Screening crystals of two elements for a target maximum zone-centre phonon frequency without LO shift

This search covers 16 crystals of two elements and targets a maximum zone-centre phonon frequency without LO shift of 638.1 cm⁻¹ within 30.0 cm⁻¹. The maximum zone-centre phonon frequency without LO shift is calculated for each candidate in turn, with r2SCAN in the unnamed code.

Earlier calculations provide the following mean nearest-neighbour distances for the candidates.

| candidate | structure | mean nearest-neighbour distance (Å) |
|---|---|---|
| AlP | zinc blende | 2.372 |
| Pt3Rh | Cu3Au type | 2.762 |
| CaF2 | Pnnm | 2.247 |
| CoCu | CsCl type | 2.438 |
| InP | P4_2/mnm | 2.537 |
| Ta2O5 | Pbam | 1.857 |
| In2O3 | C2/m | 2.087 |
| Si3Ge | R3m | 2.366 |
| AlGa | Cmcm | 2.682 |
| ZnTe | zinc blende | 2.647 |
| Ga2O3 | C2/m | 1.862 |
| HgO | P3_221 | 2.032 |
| InP | zinc blende | 2.558 |
| BaGe5 | P6/mmm | 2.765 |
| TaMo | CsCl type | 2.784 |
| Al4C3 | R-3m | 1.962 |

Earlier results for crystals of two elements show that those with a larger mean nearest-neighbour distance mostly have a lower maximum zone-centre phonon frequency without LO shift, which guides our choice among them.

Pt3Rh comes first, and its maximum zone-centre phonon frequency without LO shift is 203.3 cm⁻¹.

The result is below the target. Next is CaF2, with a smaller mean nearest-neighbour distance of 2.247 Å, giving 435.1 cm⁻¹.

The value is too low, and Al4C3, having a smaller mean nearest-neighbour distance of 1.962 Å, is therefore examined. It gives 883.5 cm⁻¹.

The last two results point, on a straight line, to a mean nearest-neighbour distance of about 2.118 Å. The nearest remaining crystal is In2O3, with 2.087 Å, giving 647.2 cm⁻¹.

This crystal fits the search, and no further candidates need to be checked.